# Selection among crystals of space group Cm by bulk modulus

The aim is to identify, among 9 crystals of space group Cm, a crystal whose bulk modulus is 56.12 GPa within 4.00 GPa. Candidates are calculated sequentially with SevenNet-0+D3(BJ), using SevenNet 0.13.0. The table below lists the mean nearest-neighbour distance of each candidate, taken from earlier calculations.

```
candidate,mean nearest-neighbour distance (Å)
Y2SiGeO7,1.7895
Y3Al2In3N8,2.2426
AlGaSe3,2.4433
Sc2SiGeO7,1.7565
W4Te3Se5,2.5781
MgZnCdO3,2.0195
Bi2TeSe2,2.9366
Al2GaTl3TeSe5,2.5098
La2SiGeO7,1.8176
```

Earlier results show that for crystals of space group Cm the bulk modulus is mostly lower when the mean nearest-neighbour distance is larger. The choice of candidates follows this trend.

1. For the first candidate, Y2SiGeO7, the bulk modulus comes out as 129.34 GPa.
2. This is above the target, so a crystal with a larger mean nearest-neighbour distance is taken next: AlGaSe3, with a mean nearest-neighbour distance of 2.4433 Å. It gives 56.67 GPa.

This meets the target within the tolerance, and the crystal sought is thus identified.